### Setting the pressure to reach a target density in Al2Ru (Fddd)

At which pressure does the density of Al2Ru (Fddd) come to 6.32 g/cm³, within 0.01 g/cm³? We answered this with PBEsol calculations in VASP 6.6.1. Only 0, 2, 4 and 8 GPa are available as settings for the runs.

We started at 0 GPa. This gives 6.26 g/cm³. It is known that pressure raises the density. The result so far was too low, so the next setting was 2 GPa. This gave 6.33 g/cm³. This lies within the tolerance, which ends the search after two runs. The exact value of 6.32 g/cm³ corresponds to about 1.71 GPa, interpolated between the runs.